This search addresses the share of S replaced by Se at which Li3PS4 (I-42m) attains a band gap of 1.776 eV (tolerance 0.050 eV), using the unnamed plane-wave code at the LDA level. The accessible settings were limited to 0, 25, 50, 75 and 100 %, and no intermediate values were considered.

An initial run at 25 % yields 2.436 eV.

Being too high, this value is followed by a second run at 50 %, which is needed to determine the direction of change and gives 2.211 eV.

A linear estimate from the last two runs places the target near 98 %, so the closest available setting, 100 %, is used next and yields 1.782 eV.

With this value, the target of 1.776 eV is reached within the tolerance after three runs, and the search was stopped.